The task is to find, among 8 crystals that contain copper, one with an elastic constant C13 of 80.9 GPa ± 1.0 GPa. Candidates are calculated one after another with PBEsol in VASP.

For each candidate, the table lists the formation energy obtained in earlier calculations.

| candidate | structure | formation energy (eV/atom) |
|---|---|---|
| CoCuSn2 | P-3m1 | -0.08 |
| TaCu2Ir | P4/mmm | -0.04 |
| CdCu5 | P6/mmm | 0.10 |
| Al5CuWMo | P4/mmm | -0.20 |
| AlCu | WC type | -0.13 |
| NiCu2Ag | P-3m1 | 0.13 |
| Al3Cu2 | P-3m1 | -0.17 |
| CoCu | P-3m1 | 0.06 |

In earlier results for crystals that contain copper, those with a higher formation energy mostly also had a higher elastic constant C13. This trend is used to decide which candidate to try next. The first run is for Al5CuWMo and gives 74.2 GPa. Since the value is too low, the next crystal should have a higher formation energy. The choice is Al3Cu2, at -0.17 eV/atom, and it yields 56.6 GPa. This runs against the rule of thumb: the result for Al3Cu2 lies further from the target. The formation energy is therefore not the only thing that matters, and the search proceeds. Because the last result falls short of the target, AlCu is taken next for its higher formation energy of -0.13 eV/atom. Its result is 81.2 GPa. This crystal is the one that was looked for, so the search ends here.